# Finding a crystal with a chosen band gap among crystals that contain fluorine

Which of 11 crystals that contain fluorine has a band gap of 5.5 eV, within 0.2 eV? To find out, we calculate the band gap of one candidate after another with PBE in FLEUR.

The mean atomic mass of each candidate is already known and is listed in the following table.

```
candidate         structure  mean atomic mass (u)
CoNiF4                 Cmmm                  32.3
Rb2BrF               P4/mbm                  67.5
MgZnF4                 Cmmm                  27.6
Tl12Br8NF              P4/m                 142.0
Na4ClF3               Pm-3m                  23.1
KMgF3      cubic perovskite                  24.1
Ca3CdF8                Cmmm                  32.1
Li4ClF3               Pm-3m                  15.0
MgF2                   Pa-3                  20.8
RbF               rock salt                  52.2
RbNa3F4               Pm-3m                  28.8
```

The choice of candidates is guided by earlier results for crystals that contain fluorine, in which a higher mean atomic mass mostly came with a smaller band gap.

1. The search begins with Li4ClF3. Its calculated band gap is 7.4 eV.
2. That is above the target, so we choose RbF, whose mean atomic mass of 52.2 u is higher. It gives 5.5 eV.

The search is complete after two runs, with this crystal as the result.